To find the biaxial strain in the (001) plane at which MgInNi2 (Heusler) attains a mean nearest-neighbour distance of 2.6818 Å, within 0.0006 Å, we performed a series of PBE calculations with Quantum ESPRESSO. Since runs are possible only at -1.5, -0.75, 0, +0.75 and +1.5 %, the answer is restricted to these values.

The first calculation, at +1.5 %, gives 2.6862 Å. It is known that stretching a crystal usually moves its atoms apart. As the current result was too high, this pointed to +0.75 % as the next setting, and the run there gave 2.6822 Å. The run at +0.75 % meets the target with a value of 2.6822 Å, concluding the search after two runs.